BN (P-6m2): solving for the share of B replaced by Al that yields a given band gap

The question here is at which share of B replaced by Al the band gap of BN (P-6m2) reaches 1.850 eV, within 0.100 eV. We answer it with rVV10 calculations in the unnamed plane-wave code. Only the following settings are available for runs: 0, 16.7, 50, 83.3 and 100 %.

We start at 16.7 % and get 3.749 eV. That is too high, and one run does not tell us which way to go, so we try 0 % next. It gives 4.292 eV.

A straight line through the last two runs reaches the target at about 75 %. The nearest available setting is 83.3 %, which gives 2.136 eV. Going by a straight line through the two latest results, the target should be at roughly 94 %. So we take 100 %, the nearest available, and obtain 1.870 eV. This meets the target within the tolerance. The search took four runs in total.